Calculations with PBE+D3(BJ) in GPAW 26.7.0 show at which biaxial strain in the (11-20) plane the strain normal to the plane of ReWSe2S2 (P-6m2) comes to -0.18 %, within 0.04 %. We can compute results at -1.6, -0.8, +0.8 and +1.6 %, and at no other setting.

At +1.6 %, the first run yields -0.30 %.
A value that is too low calls for a change of setting. Since a crystal that is stretched in a plane usually gets thinner across it, the change went toward +0.8 %. This gave -0.17 %.
The search ends here. The setting +0.8 % gives -0.17 %, which meets the target.